The question is which biaxial strain in the (001) plane gives PtSb2 (Pa-3) a density of 10.97 g/cm³, within 0.02 g/cm³. It was answered by calculations with r2SCAN in the unnamed plane-wave code. Calculations are available only at the following settings: -2.25, -1.5, -0.75 and 0 %.

Starting from 0 %, the first result is 10.59 g/cm³. The value so far is too low. Since stretching a crystal usually lowers its density, the next setting to try is -1.5 %, which gives 10.84 g/cm³. A straight-line estimate through the last two runs lands at about -2.28 %. Since -2.25 % is the nearest available setting, that was run next, giving 10.96 g/cm³. That is close enough to the target of 10.97 g/cm³, and the search ends.